## Matching a set effective hole mass among crystals of space group Imm2 that contain tellurium

Target: an effective hole mass of 0.537 mₑ, within 0.004 mₑ, among 8 crystals of space group Imm2 that contain tellurium. Calculations run one candidate at a time, with PBE in VASP.

Earlier calculations give the band gap of every candidate:

\begin{tabular}{lr}
\hline
candidate & band gap (eV) \\
\hline
Cd3TeSeS & 0.444 \\
MgCd2Te2S & 0.871 \\
SnPb2Te2Se & 0.672 \\
Zn5Te2SeS2 & 0.959 \\
Mg4HgTe5 & 1.329 \\
Zn3TeSeS & 0.981 \\
Zn3TeSe2 & 0.897 \\
Zn4HgTe5 & 0.529 \\
\hline
\end{tabular}

The choice follows earlier results for crystals of space group Imm2 that contain tellurium: those with a larger band gap mostly have a larger effective hole mass as well. The search begins with Zn3TeSe2, whose effective hole mass is 0.194 mₑ. That is below the target, so the next candidate should have a larger band gap: Mg4HgTe5, whose band gap is 1.329 eV. It gives 0.535 mₑ. That matches the target of 0.537 mₑ within the tolerance. Search done after two runs.